### Looking among point defects in crystals that contain antimony for one with the wanted defect formation energy

We want to find, among 13 point defects in crystals that contain antimony, one with a defect formation energy of 1.0 eV, give or take 0.1 eV. I calculate the defect formation energy with MACE-MPA-0+D3(BJ) in MACE for one candidate after the other. The table below lists the maximum shift of a host atom for each candidate, taken from earlier calculations.

| candidate | crystal structure | defect | max. shift of a host atom (Å) |
|---|---|---|---|
| BiSb3Te5Se | Cm | Sb vacancy (site 2 of 3), cell of 29 atoms | 0.2 |
| Al4SbAs2P | Pmm2 | Sb vacancy, cell of 31 atoms | 0.7 |
| Al2InSb3 | P3m1 | Cu interstitial, cell of 25 atoms | 0.2 |
| Sb2SeSI2 | Pmn2_1 | H interstitial, cell of 25 atoms | 0.3 |
| Al3In2SbAs4 | R3m | As vacancy (site 3 of 4), cell of 29 atoms | 0.5 |
| Bi5SbTe5Se | P3m1 | Te vacancy (site 1 of 5), cell of 35 atoms | 0.1 |
| Ga3In3Sb2As4 | Cm | Ga-on-As antisite (site 4 of 4), cell of 24 atoms | 0.1 |
| In2SbAs | P3m1 | Sb-on-In antisite (next to 1 As and 3 Sb), cell of 36 atoms | 0.1 |
| Al2SbAs | R3m | H interstitial, cell of 29 atoms | 0.4 |
| Bi3SbTe6 | – | Sb-on-Bi antisite (site 1 of 3), sheet, cell of 20 atoms | 0.1 |
| Li2Sb2Se3S | Cm | N interstitial, cell of 33 atoms | 0.8 |
| Ca6SbAsN2 | Fm-3m | Ca interstitial, cell of 31 atoms | 1.2 |
| Ga4In4SbAs7 | Amm2 | As vacancy (site 3 of 5), cell of 31 atoms | 0.7 |

For point defects in crystals that contain antimony, earlier results suggest that the maximum shift of a host atom and the defect formation energy mostly rise together: a larger maximum shift of a host atom tends to mean a higher defect formation energy. I chose the candidates with this in mind.

I started with the Ca interstitial in Ca6SbAsN2, which gave 2.2 eV.

The value is too high, so the next choice was the Sb vacancy in Al4SbAs2P, whose maximum shift of a host atom is smaller at 0.7 Å. It came out at 2.6 eV.

Against the rule of thumb, the Sb vacancy in Al4SbAs2P took the result further from the target. So the maximum shift of a host atom is only part of the picture, and the search continues. Since the result is above the target, I moved to a smaller maximum shift of a host atom and took the Ga-on-As antisite in Ga3In3Sb2As4 (0.1 Å), which gave 1.0 eV.

That matches the target of 1.0 eV within the tolerance, so this is the crystal I was looking for. It took three runs to find it.